The objective is to find, among 12 crystals of the Cu3Au type, a crystal whose minimum optical phonon frequency is 45.37 cm⁻¹ within 4.00 cm⁻¹. Each candidate is calculated separately with MACE-MPA-0 in MACE 0.3.16. The table below lists the mean nearest-neighbour distance of each candidate, as known from earlier calculations.

| candidate | mean nearest-neighbour distance (Å) |
|---|---|
| Ti3Al | 2.8648 |
| TaW3 | 2.9017 |
| NaSn3 | 3.3496 |
| MgTi3 | 2.9353 |
| AlIr3 | 2.7337 |
| LaSn3 | 3.3943 |
| InNi3 | 2.6447 |
| InIr3 | 2.8161 |
| Ir3W | 2.7478 |
| NbW3 | 2.9058 |
| GaIr3 | 2.7448 |
| NbZn3 | 2.7894 |

Within crystals of the Cu3Au type, earlier results show a lower minimum optical phonon frequency for most of those with a larger mean nearest-neighbour distance. This serves as a guide in choosing among the candidates. For MgTi3, the first candidate, the calculated minimum optical phonon frequency is 103.60 cm⁻¹. With the result too high, a candidate with a larger mean nearest-neighbour distance is selected, namely NaSn3 at 3.3496 Å. It yields 46.76 cm⁻¹. This is the crystal that was sought, and the search ends.